We sought the pressure at which the mean nearest-neighbour distance of TiAl3 (I4/mmm) reaches 2.6755 Å within 0.0020 Å, using PET-OMAD-S calculations in UPET. Calculations are available only at the following settings: 0, 1.5, 3, 4.5 and 6 GPa.

The first setting, 0 GPa, gives a value of 2.7001 Å.
It is known that pressure usually brings the atoms closer together. As the value so far was too high, the search moved to 3 GPa, where the result was 2.6759 Å.
The tolerance is thus satisfied, and the search terminates after two runs.